## Search among crystals of four elements for a target minimum direct gap

The aim was to find which of 11 crystals of four elements had a minimum direct gap of 2.618 eV, within 0.100 eV. The minimum direct gap was calculated for one candidate at a time with BLYP in SIESTA 5.4.2. The crystal structures had been relaxed with r2SCAN before these calculations.

Known values of mean atomic mass for the candidates are listed below.

```
candidate,mean atomic mass (u)
SrSn2PbO6 (P-6m2),63
SrCaCd4As4 (C2/m),88
Pb5Te2SeS2 (I4mm),143
SrHf2PbO6 (P-6m2),75
MgZn3CdSe5 (Imm2),73
Sc3Al2GaN6 (Cm),29
Zr2TiGeO8 (Cm),36
Zr2HfGeO8 (Cm),47
SrCaTi2O6 (I-42m),32
SrAgHS (P4/nmm),57
ZrHf2GeO8 (R3m),54
```

Earlier results for crystals of four elements showed that those with a higher mean atomic mass mostly had a smaller minimum direct gap. This guided the choice of candidates.

The first calculation, for Sc3Al2GaN6, gave a minimum direct gap of 2.932 eV. The result was above the target, and the next candidate was chosen with a higher mean atomic mass. This was Zr2TiGeO8 (36 u), which gave 3.531 eV. For Zr2TiGeO8, the value moved the wrong way despite the rule of thumb, which showed that the mean atomic mass was not the only factor. The search was continued. Being too high, this pointed to a crystal with a higher mean atomic mass. The choice was SrSn2PbO6, with 63 u, and it gave 2.595 eV. This crystal satisfied the target within the tolerance, and no further candidates were checked.